We search for the thickness of a hydrogen-capped film with (11-20) faces that brings the band gap of Si3Sn (R3m) to 1.182 eV ± 0.030 eV. All runs use PBE in Quantum ESPRESSO 7.5. Calculations can be done at 6.1, 8.1, 10.2 and 12.2 Å only.

We start at 6.1 Å. The result is 1.470 eV. The first run was at an end of the available range, and the result came out too high. This leaves settings on one side only. The next choice is 10.2 Å, which gives 1.029 eV. Next is 8.1 Å, which lies between 6.1 Å and 10.2 Å, where the target is bracketed. It gives 1.186 eV. This value is within the tolerance of the target. The search took three runs in total.